For HfWO5 (I4mm), the question is what pressure gives a lattice parameter c of 9.522 Å, within 0.020 Å. Runs at different settings were calculated in MACE 0.3.16 with MACE-MPA-0. Calculations can only be carried out at the following settings: 0, 1.5, 3, 4.5 and 6 GPa.

The value at 0 GPa, the first setting tried, is 9.754 Å. The current result is too high. From physics it is known that pressure usually shortens the lattice parameters. Following this, the next run used 1.5 GPa and gave 9.641 Å. Following a straight line through the last two points, the target should be reached at about 3.1 GPa. At 3 GPa, the closest setting available, the result is 9.530 Å. This meets the target of 9.522 Å within the tolerance, and the search ends.